This search goes through 11 crystals of space group I4_1/a to find an effective hole mass of 0.821 mₑ, within 0.060 mₑ. We calculate the effective hole mass with PBEsol in the unnamed code for one crystal at a time.

We know the band gap of each candidate from earlier calculations, and the table shows these values.

```
candidate  band gap (eV)
CaWS4               0.79
Li4HN               1.93
BaWS4               1.40
ZnMoO4              1.60
ScNbO4              3.36
Li4PH               1.09
LaNbS4              1.21
LuNbO4              3.72
Li4AsH              0.89
LaNbSe4             0.73
NbBiO4              2.80
```

Among crystals of space group I4_1/a, a larger band gap mostly goes with a larger effective hole mass, as earlier results show. The search uses this to choose its candidates. For ScNbO4, the first candidate, the calculated effective hole mass is 1.703 mₑ. The result lies above the target. We therefore turn to Li4HN, whose band gap of 1.93 eV is smaller, and obtain 2.448 mₑ. Against the rule of thumb, Li4HN takes us further from the target. The band gap does not decide the outcome alone. Since the value is too high, we choose CaWS4, with a smaller band gap of 0.79 eV. The calculation gives 1.153 mₑ. Since the value is too high, we choose LaNbSe4, with a smaller band gap of 0.73 eV. The calculation gives 0.802 mₑ. So the search ends here, with the crystal it looks for.